## Screening crystals that contain sulfur for a chosen value of the effective electron mass

Using WC in SIESTA 5.4.2, we calculate the effective electron mass of 12 crystals that contain sulfur one at a time until one comes to 0.11 mₑ, within 0.02 mₑ. We already have the minimum direct gap for each candidate from previous calculations:

```
candidate	minimum direct gap (eV)
AlGaAg2S4 (I-4)	1.5
CsInS2 (I4/mcm)	2.1
RbInS2 (I4/mcm)	2.1
CdPbS2 (P3m1)	1.8
AlCdS2Cl (P2/m)	1.6
Cd3HgSeS3 (P3m1)	0.5
Mg5Se4S (I-4m2)	2.6
MgPb2Se2S (P3m1)	0.7
BaS (rock salt)	2.3
Zn4Hg4Se3S5 (Cm)	0.6
Ca2SO (Pmma)	0.8
ScAlGaInS6 (R3)	1.6
```

Among crystals that contain sulfur, a larger minimum direct gap has mostly gone together with a larger effective electron mass in earlier results, and we use this to choose.

We calculate Cd3HgSeS3 first and obtain 0.06 mₑ.

Too low. The next candidate, Ca2SO, has a larger minimum direct gap (0.8 eV) and gives 0.48 mₑ.

The linear estimate from the last two results places the target near a minimum direct gap of 0.5 eV. The closest remaining candidate is Zn4Hg4Se3S5, at 0.6 eV, which yields 0.07 mₑ.

A straight line through the last two results puts the target at a minimum direct gap of about 0.6 eV. Of the candidates left, MgPb2Se2S comes nearest (0.7 eV), and it gives 0.24 mₑ.

The search ends without a match. On the results so far and the rule guiding the search, the crystal sought should have a minimum direct gap between 0.6 eV and 0.7 eV, yet none of the untried candidates falls in that range. The closest result was that of Zn4Hg4Se3S5, at 0.07 mₑ.